The biaxial strain in the (001) plane at which ScInN2 (C2/m) attains a volume per atom of 11.980 Å³, within 0.010 Å³, is sought through calculations with PBEsol in VASP. The computed data cover only the settings -1, -0.5, 0, +0.5 and +1 %.

The first run, at 0 %, gives 11.909 Å³. It is known that stretching a crystal usually gives it more volume. As the value obtained so far is too low, +0.5 % is chosen next and yields 11.982 Å³. The result matches the target of 11.980 Å³ within the tolerance, so the search ends after two runs.